# Selecting one of the crystals with the rock-salt structure by its elastic constant C12

Target: an elastic constant C12 of 90 GPa, within 5 GPa. Candidates: 14 crystals with the rock-salt structure. Each is calculated with SevenNet-l3i5 in SevenNet 0.13.0, one at a time.

For each candidate, the mean nearest-neighbour distance from earlier calculations is shown in the table.

```
candidate,mean nearest-neighbour distance (Å)
ThN,2.5876
GaP,2.5514
YN,2.4605
InS,2.8251
YSb,3.1069
InP,2.7703
TaC,2.2407
InAs,2.8790
ScN,2.2553
VN,2.0625
TmN,2.4053
NbC,2.2527
InSb,3.0717
AlP,2.5124
```

Earlier results for crystals with the rock-salt structure show that those with a larger mean nearest-neighbour distance mostly have a lower elastic constant C12. This guides the choice.

We start with InP, which gives 51 GPa. The value is below the target, so we pick a smaller mean nearest-neighbour distance. GaP has 2.5514 Å and gives 34 GPa. Contrary to the rule of thumb, the result for GaP moved away from the target. The mean nearest-neighbour distance is not the only factor here. We go on. To bring the value up, a crystal with a smaller mean nearest-neighbour distance is chosen. This is NbC (2.2527 Å), which gives 119 GPa. The linear estimate for the mean nearest-neighbour distance is about 2.3546 Å. TmN comes closest among the remaining candidates, at 2.4053 Å. Result: 89 GPa. That is within the tolerance, so this crystal is the one sought. The search took four runs.